# Determination of the biaxial strain in the (0001) plane that gives HfTi4CN4 (R3m) a prescribed density

The question considered here is at which biaxial strain in the (0001) plane the density of HfTi4CN4 (R3m) reaches 7.606 g/cm³, to within 0.010 g/cm³. It is answered by calculations with LDA in VASP. The available settings are restricted to -2.25, -1.5, -0.75 and 0 %, and no intermediate values can be computed.

The initial run is made at 0 %. It gives 7.527 g/cm³. At this stage the result is too low. It is known that stretching a crystal usually lowers its density, and the search therefore moves to -1.5 %, where the value is 7.672 g/cm³. According to a straight line through the last two points, the target lies at about -0.82 %. Of the available settings, -0.75 % is nearest. It yields 7.599 g/cm³. This value lies within the tolerance, so no further runs are needed.